Finding the biaxial strain in the (0001) plane at which BiSbTe2S (R3m) reaches a target mean nearest-neighbour distance

Here the biaxial strain in the (0001) plane is varied until the mean nearest-neighbour distance of BiSbTe2S (R3m) comes to 2.9450 Å, allowing 0.0020 Å either way. Each run is a PBE+D3(BJ) calculation in VASP. The set of settings is fixed at -2.4, -1.2, 0, +1.2 and +2.4 %, and runs outside that set are not possible.

The first calculation is at 0 % and yields 2.9266 Å. Here it helps to recall that stretching a crystal usually moves its atoms apart. The value is currently too low, so the next run uses +1.2 % and gives 2.9378 Å. A linear estimate based on the last two runs suggests +2.0 %. The closest setting is +2.4 %, and the calculation there gives 2.9492 Å. The neighbouring settings +1.2 % and +2.4 % give results on either side of 2.9450 Å, but both miss the tolerance, and there is nothing in between to try. The better of the two is +2.4 %, with 2.9492 Å. Linear interpolation between them suggests the target would be reached at about +2.0 %.